This section determines the share of Ni replaced by Mg for which KNiF3 (cubic perovskite) has a volume per atom of 12.526 Å³, with a tolerance of 0.020 Å³. The calculations were done with VASP 6.6.1 at the r2SCAN level. Settings other than 0, 25, 50, 75 and 100 % cannot be run.

At 0 %, the calculated value is 12.867 Å³. Starting from an end setting gave a result that is too high. The search therefore proceeds in the one direction left open, to 25 %, where the result is 12.764 Å³. A straight line through the last two points meets the target at about 83 %, so the next run is at 75 %, the nearest available setting. It gives 12.589 Å³. A straight line through the last two runs reaches the target at about 93 %. The nearest available setting is 100 %, which gives 12.518 Å³. This is within the tolerance, and the search ends.